For LaTe (rock salt), the aim was to find the biaxial strain in the (111) plane at which the electron–phonon coupling constant reaches 0.434, to within 0.006. The calculations were made with r2SCAN in the unnamed code. Please keep in mind that the runs are restricted to -4.5, -3, -1.5 and 0 %.

A first run at 0 % gave a value of 0.499. With the extreme setting of the first run giving too high a result, every remaining candidate lay on a single side of it. Of these, −3 % was tried next, and the calculation returned 0.401. The last two runs, joined by a straight line, suggest about −2.0 %. At −1.5 %, the nearest setting available, the result was 0.438. With this result the target is met within the tolerance, after three runs.